Finding the strain along [001] under uniaxial stress at which Fe3P (I-4) reaches a target transverse strain

Target: a transverse strain of 0.28 % for Fe3P (I-4), within 0.04 %. Setting to vary: strain along [001] under uniaxial stress. Each value is calculated with PBEsol in the unnamed plane-wave code. The available settings are -1, -0.5, +0.5 and +1 %. No other values can be run.

We start at +1 %. The result is −0.33 %. We try −0.5 % next, because the value is too low and a crystal that is stretched in one direction usually shrinks across it. The run gives 0.16 %. Draw a straight line through the last two points. It hits the target near −0.87 %. The next run is at −1 % and gives 0.35 %. We stop here with no setting found. The results for −1 % and −0.5 % lie on either side of 0.28 %, and no setting lies between them. Both miss the tolerance. The closest result is 0.35 %, from −1 %. The target would be reached at about −0.82 % on a straight line.